Here the search runs over 12 crystals of two elements: the aim is a shear modulus of 25.14 GPa, within 6.00 GPa, and each candidate is calculated on its own with PBEsol in VASP.

The table that follows sets out the volume per atom for each candidate, taken from earlier calculations.

| candidate | structure | volume per atom (Å³) |
|---|---|---|
| BaIn3 | Cu3Au type | 29.609 |
| Ni3Pd | Cmmm | 11.571 |
| ZnS | zinc blende | 19.236 |
| LiI | zinc blende | 31.741 |
| CoCu | Pmmn | 10.839 |
| IrMo7 | Pm-3 | 15.316 |
| FeNi3 | Cu3Au type | 10.596 |
| NiP2 | Pa-3 | 13.106 |
| KBa | CsCl type | 65.079 |
| TaRe2 | I4/mmm | 15.544 |
| Ge5Sn | I-4m2 | 24.699 |
| TiN | WC type | 9.556 |

Looking at earlier results for crystals of two elements, a larger volume per atom generally comes with a lower shear modulus. This trend, limited to crystals of two elements, shapes the search.

The search opens with LiI, and the result is 4.62 GPa. Since the value is below the target, a crystal with a smaller volume per atom comes next. Ge5Sn, whose volume per atom is 24.699 Å³, yields 38.69 GPa. A straight line through the last two points suggests a volume per atom near 27.500 Å³. Of those left, BaIn3 (29.609 Å³) comes closest, and yields 23.26 GPa. This is the crystal being sought, so the search ends here.